The aim here is to find the biaxial strain in the (001) plane at which AlAs (zinc blende) has a band gap of 1.25 eV, within 0.01 eV. The band gap was calculated with PBE+D3(BJ) in VASP 6.6.1. The setting can take only the values -2.25, -1.5, -0.75 and 0 %, and no other values were available for the calculations.

The search begins at -1.5 %, with a result of 1.32 eV. This lies above the target. To learn in which direction the value changes, a second run was made at 0 %, giving 1.44 eV. Fitting a straight line to the last two points gives an estimate of about -2.38 %. The next run is at the nearest available setting, -2.25 %, and gives 1.25 eV. That result lies within the tolerance, so the search stops after three runs.